Among 10 crystals that contain indium, I searched for one with a formation energy of -1.55 eV/atom, within 0.09 eV/atom. The calculations used MACE-MPA-0 in MACE, one candidate per run.

I looked up the mean nearest-neighbour distance for each candidate in earlier calculations. The table below lists them.

| candidate | structure | mean nearest-neighbour distance (Å) |
|---|---|---|
| Ga2InP3 | C222_1 | 2.43 |
| Sc5InN6 | P2/m | 2.25 |
| YAl2InO6 | P-3m1 | 1.95 |
| Ga2InCuO4 | P-6m2 | 2.00 |
| KInS2 | I4/mcm | 2.74 |
| Y2InTl5 | I4/mmm | 3.36 |
| ScInO3 | Cc | 2.11 |
| Sc4In2BN7 | Imm2 | 2.09 |
| LaIn2Ni | Cmmm | 2.79 |
| GaInO3 | Cm | 1.98 |

Among crystals that contain indium, a larger mean nearest-neighbour distance mostly goes with a higher formation energy. That is what earlier results show. It guided my choice here.

I started with LaIn2Ni, which gives -0.44 eV/atom.

The value is too high. Next came Sc5InN6, with a smaller mean nearest-neighbour distance of 2.25 Å. That gives -1.59 eV/atom.

So this is the crystal that meets -1.55 eV/atom.